The aim was to identify, among 12 crystals of space group R3m, a crystal whose band gap is 3.6 eV to within 0.2 eV, with each candidate calculated in turn by HSE06@PBE in GPAW. The geometries were taken from earlier relaxations performed with PBEsol.

For every candidate, the mean atomic mass was available beforehand and is given below.

\begin{tabular}{lr}
\hline
candidate & mean atomic mass (u) \\
\hline
CsPbCl3 & 89 \\
MgHgSe2 & 96 \\
MgCdSe2 & 74 \\
KCNO & 20 \\
MgZnSe2 & 62 \\
MgZnAlGa3O8 & 32 \\
MgPbTeSe & 110 \\
Bi3AsS3 & 114 \\
Ga2O3 & 37 \\
InGaZnO4 & 45 \\
HfSi4PbN8 & 44 \\
AlInTeC & 70 \\
\hline
\end{tabular}

Since earlier results for crystals of space group R3m show that a higher mean atomic mass mostly goes with a smaller band gap, the candidates are chosen with this in mind. For the first candidate, Bi3AsS3, the calculation gives 1.6 eV. With the result below the target, we turned to MgCdSe2, whose mean atomic mass of 74 u is lower, and found 2.2 eV. As the result is too low, HfSi4PbN8 was taken next because of its lower mean atomic mass, 44 u, and it gives 1.3 eV. The value for HfSi4PbN8 departs further from the target, against the expected trend, so the mean atomic mass is evidently not the only factor. Since the result falls short of the target, we moved to a lower mean atomic mass and calculated MgZnAlGa3O8 (32 u), obtaining 5.0 eV. A linear estimate from the last two results places the target near a mean atomic mass of 37 u. The closest remaining candidate is Ga2O3, with 37 u. It gives 3.5 eV. This matches the target of 3.6 eV within the tolerance, so this crystal is the one in question.